At what strain along [110] under uniaxial stress does the volume per atom of CuPt7 (Fm-3m) come to 14.622 Å³? A result within 0.004 Å³ is accepted, and each run is made with PBEsol in GPAW 26.7.0. The settings at which a calculation may be performed are restricted to -1, -0.5, 0, +0.5 and +1 %.

The search is begun at 0 %, where 14.645 Å³ is found.

It is known that stretching a crystal usually gives it more volume. With the current value too high, the setting is therefore moved to -0.5 %, and 14.621 Å³ is obtained.

The required value, 14.622 Å³, is reproduced within the tolerance, and the search is concluded.

By interpolation between the runs, a value of exactly 14.622 Å³ is estimated at approximately -0.479 %.